The aim is to find, among 10 films with (10-10) faces, one with an electron affinity of 3.71 eV, within 0.06 eV. Candidates are calculated one after another with HSE06@PBE in GPAW 26.7.0. The crystal structures were relaxed beforehand with LDA.

The band gap of each candidate is known from earlier calculations:

```json
[
  {"candidate": "CdTe(10-10)", "crystal structure": "wurtzite", "film": "15.7 Å", "band gap (eV)": 1.9},
  {"candidate": "AlAs(10-10)", "crystal structure": "–", "film": "14 Å, As at the surface", "band gap (eV)": 2.1},
  {"candidate": "Al4As3P(10-10)", "crystal structure": "–", "film": "14 Å, P at the surface", "band gap (eV)": 2.3},
  {"candidate": "AlN(10-10)", "crystal structure": "wurtzite", "film": "21.4 Å", "band gap (eV)": 4.1},
  {"candidate": "SiC(10-10)", "crystal structure": "P6_3mc", "film": "10.7 Å, H-capped", "band gap (eV)": 3.6},
  {"candidate": "Al2GaInO6(10-10)", "crystal structure": "P-3m1", "film": "5.4 Å", "band gap (eV)": 3.4},
  {"candidate": "ZnS(10-10)", "crystal structure": "P6_3mc", "film": "7.5 Å", "band gap (eV)": 2.2},
  {"candidate": "CdO(10-10)", "crystal structure": "–", "film": "12 Å, Cd at the surface", "band gap (eV)": 1.0},
  {"candidate": "B6AsP2N3(10-10)", "crystal structure": "P31m", "film": "13.0 Å", "band gap (eV)": 0.7},
  {"candidate": "GaP(10-10)", "crystal structure": "wurtzite", "film": "9.9 Å", "band gap (eV)": 2.1}
]
```

For films with (10-10) faces, earlier results show that the electron affinity is mostly smaller where the band gap is larger. This helps in choosing which candidate to try.

For a start, SiC(10-10) is taken. Its electron affinity is 2.03 eV. The value lies below the target, so the next candidate needs a smaller band gap. CdTe(10-10), with 1.9 eV, gives 3.67 eV. That matches the target of 3.71 eV, so this is the crystal sought. The search stops here.